I search for the biaxial strain in the (110) plane that brings the volume per atom of Zr2HfTiO8 (I-42m) to 10.738 Å³ ± 0.010 Å³, calculating with r2SCAN in the unnamed code. The settings I can compute are limited to -3, -2, -1 and 0 %.

I start at 0 % and obtain 11.013 Å³.

The value so far is too high. Since stretching a crystal usually gives it more volume, I moved to -2 %, which gives 10.846 Å³.

A straight line through the last two runs reaches the target at about -3.3 %. The nearest available setting is -3 %, which gives 10.739 Å³.

This meets the target within the tolerance, which ends the search after three runs.